Goal: a volume per atom of 24.782 Å³ for ZnCdSeS (P3m1), within 0.030 Å³, by tuning the biaxial strain in the (0001) plane. Calculations: PBE in GPAW 26.7.0. My runs have to be done at one of -1, -0.5, 0, +0.5 and +1 %.

I started at 0 % and got 24.693 Å³. So far the result is too low. I know that stretching a crystal usually gives it more volume, so the next setting to try was +1 %. It gave 25.016 Å³. Drawing a straight line through the last two points puts the target near +0.28 %. At +0.5 %, the nearest available, the result is 24.855 Å³. The search ends here. 24.782 Å³ lies between what 0 % and +0.5 % give, and there is nothing available between them. Both results are outside tolerance. Closest: +0.5 %, 24.855 Å³. Linear estimate for the target: about +0.27 %.